**Finding the shear strain between [110] and [001] that gives CaS (rock salt) its desired band gap**

The aim here is to find the shear strain between [110] and [001] at which CaS (rock salt) attains a band gap of 4.22 eV, to within 0.01 eV. The answer comes from calculations with B3PW91, run in PySCF 2.15.1. Before these calculations, the structures were relaxed with a different method, PBE. Within this study, a crystal can be computed at 0, +2.25, +4.5 and +6.75 % only.

At +4.5 %, the starting point, the calculation returns 4.15 eV.

The result is too low. To learn which way the value moves, a second calculation is made at 0 %, which returns 4.29 eV.

On a linear estimate from the last two runs, the target lies near +2.3 %. The nearest setting on offer is +2.25 %, with a result of 4.22 eV.

With this result inside the tolerance, the search is complete after three runs.